Which of 17 films with (100) faces has an ionisation energy of 8.92 eV, within 0.10 eV? The ionisation energy is calculated with HSE06@PBE in GPAW 26.7.0, one candidate at a time. Structural relaxation used a different method, PBE. For each candidate, the band gap from earlier calculations is as follows.

```
candidate,crystal structure,film,band gap (eV)
Zr3S2O4(100),–,"7 Å, S at the surface",2.6
HfO2(100),rutile,12.1 Å,5.8
SrI2(100),Pnma,18.9 Å,4.7
LaAlO3(100),I4/mcm,10.8 Å,5.5
Al4GaAs5(100),Imm2,8.1 Å,1.8
Al4GaAs2P3(100),Imm2,5.9 Å,1.1
YTaO4(100),I-4m2,6.0 Å,3.5
Al2Ga3As5(100),Imm2,8.1 Å,1.8
MgSiO3(100),C2/m,20.8 Å,5.0
LiSiNO(100),Pca2_1,13.1 Å,5.1
CaPbB4C4(100),I422,8.1 Å,0.8
CsAuBr3(100),I4/mmm,15.9 Å,1.7
Al4N3F3(100),C2,8.2 Å,3.7
Mg3ZnO4(100),–,"8 Å, Mg at the surface",4.0
NbGaO4(100),Cmmm,13.1 Å,3.1
GaTlTeSe(100),P4/mbm,8.5 Å,1.2
Na4ZrCO6(100),C2,14.0 Å,4.4
```

Earlier results for films with (100) faces show that those with a larger band gap mostly have a higher ionisation energy. This guides the choice here.

LaAlO3(100) is run first and yields 7.33 eV.

That is too low, so a crystal with a larger band gap is next: HfO2(100), at 5.8 eV. It gives 8.94 eV.

That matches the target of 8.92 eV, so this is the crystal sought. The search ends after two runs.